# Finding the number of layers that gives SnSe (Pnma) a chosen band gap

This page records a search for the number of layers at which the band gap of SnSe (Pnma) comes to 0.912 eV, with a tolerance of 0.010 eV. All runs use LDA in SIESTA. Structures were not relaxed in these runs but taken from a prior relaxation with rev-vdW-DF2. We can run calculations at 1, 2, 3 and 4 layers and at no other settings.

Starting at 3 layers, the result is 0.724 eV. That falls short of the target. To find out which way to go, we add a run at 4 layers, and it gives 0.663 eV.

The last step went the wrong way, so the next run is at 2 layers, on the other side. It gives 0.797 eV. Right direction, not far enough: the next run goes on to 1 layer and gives 0.916 eV. That is close enough to the target of 0.912 eV, and the search stops after four runs.